### Setting strain along [010] under uniaxial stress to obtain a target volume per atom for SiGe6Pb (Amm2)

This search looked for the strain along [010] under uniaxial stress that brought the volume per atom of SiGe6Pb (Amm2) to 24.92 Å³, with a tolerance of 0.02 Å³, using PBEsol in SIESTA 5.4.2. The workflow allowed runs at -1.6, -0.8, 0, +0.8 and +1.6 % and at no other settings.

At 0 %, the first run gave 25.15 Å³. At this point the result was too high. It is known that stretching a crystal usually gives it more volume. The search therefore moved to -1.6 %, which gave 24.93 Å³. This value was accepted as within the tolerance, which ended the search.